We want a crystal with a volume per atom of 15.0 Å³, give or take 0.6 Å³, from a set of 15 crystals of four elements. Each candidate gets its own PBE+U calculation in VASP 6.6.1. The mean atomic mass of every candidate is already known and listed below.

| candidate | mean atomic mass (u) |
|---|---|
| Cs2Ga2Co2O7 (C2/m) | 49 |
| Mg6CrNi3O12 (R32) | 26 |
| Ca2Fe2CuO5 (Cmmm) | 34 |
| Li4VReO6 (C2/c) | 30 |
| FeReO3F2 (Cmcm) | 47 |
| ScCoAg2F7 (Imma) | 41 |
| Sr3ZrMn2O9 (P6_3/mmc) | 41 |
| LiCrMo2O8 (P-1) | 32 |
| Li5MnCr4O10 (R-3m) | 23 |
| InNi2Sb3O8 (Ama2) | 52 |
| Li3Ti4Cr2O13 (C2/m) | 24 |
| Sm7Eu4Mg9Ni4 (Cmmm) | 88 |
| Ba3TiV2O9 (P-3m1) | 47 |
| Rb4SrNi3F12 (R-3m) | 42 |
| V2CdB2O7 (R-3c) | 29 |

In earlier results for crystals of four elements, the volume per atom was mostly larger where the mean atomic mass was higher. This helps decide which candidate to try.

For Mg6CrNi3O12, the first candidate, the calculation gives 10.4 Å³.

The value falls short, so we pick Rb4SrNi3F12, with a higher mean atomic mass of 42 u. Its result is 17.2 Å³.

By a linear estimate, the target needs a mean atomic mass of about 37 u. Among the remaining crystals, Ca2Fe2CuO5 is closest at 34 u. Its result is 12.7 Å³.

That is below the target. A crystal with a higher mean atomic mass should help, so ScCoAg2F7 (41 u) is next, giving 14.7 Å³.

That fits the target of 15.0 Å³. The crystal is found after four runs.